Tuning the uniaxial stress of Ta2Nb2AsP3 (C2) through the strain along [100] under uniaxial stress

The aim of this part of the work was to locate the strain along [100] under uniaxial stress for which the uniaxial stress of Ta2Nb2AsP3 (C2) equals 6.77 GPa within a tolerance of 0.70 GPa. The calculations were carried out with PET-OMat-S in UPET. Since runs are possible only at -2, -1, +1 and +2 %, the answer is restricted to these values.

We began at +1 %, where the calculation yields 3.49 GPa.
It is known that more stretching needs more tensile stress. As the current result was too low, this pointed to +2 % as the next setting, and the run there gave 6.72 GPa.
This is close enough to the target of 6.77 GPa to fall within the tolerance, which ended the search.